For V12AlSn3 (Pmmm), we look for the pressure that gives a density of 7.2 g/cm³ within 0.1 g/cm³. Each run is a calculation with PBE in SIESTA. Runs are available at 0, 5, 10 and 20 GPa and at no other settings.

At 0 GPa, the calculation yields 6.8 g/cm³. The value obtained so far is too low. Since pressure raises the density, the next run uses 10 GPa, which gives 7.2 g/cm³. The result falls within the tolerance, and the search stops after two runs.